**Share of Ta replaced by Nb as a control on the formation energy of TiTaC2 (P2/m)**

The task was to find the share of Ta replaced by Nb that brought the formation energy of TiTaC2 (P2/m) to -0.90 eV/atom, within 0.01 eV/atom. Calculations were done with r2SCAN in GPAW. The available runs covered 0, 33.3, 66.7 and 100 % and no other settings.

The first run, at 33.3 %, gave -0.93 eV/atom. As the value was too low and the direction unclear, we made a second run at 66.7 %. The result was -0.92 eV/atom.

Moving further in the same direction, we ran at 100 % and obtained -0.90 eV/atom. That result lay close enough to the target of -0.90 eV/atom, so no further runs were made.